Calculations with r2SCAN in the unnamed plane-wave code are used to locate the strain along [001] under uniaxial stress at which In2Au (antifluorite) has a transverse strain of -0.21 %, within 0.04 %. Calculations are available only at -1, -0.5, +0.5 and +1 %.

The search starts at -0.5 %, where the result is 0.22 %. It is known that a crystal that is stretched in one direction usually shrinks across it. Given a result that is too high, the search continued with +1 %, which gave -0.44 %. A linear estimate from the last two runs places the target near +0.48 %. The closest setting that can be used is +0.5 %, and it yields -0.22 %. This satisfies the tolerance around the target -0.21 %, and the search concludes after three runs.